Calculations with PBE in SIESTA 5.4.2 are used to find the biaxial strain in the (001) plane at which Na2TaNbO6 (P4/mmm) has a minimum direct gap of 1.984 eV, to within 0.006 eV. No settings other than -3, -2, -1 and 0 % were considered in the runs.

The first calculation, at 0 %, results in 1.906 eV.

Since the value at the extreme setting was already too low, the search is limited to the settings on one side. -2 % is tried next and gives 1.986 eV.

This result lies within the tolerance, so no further runs are made.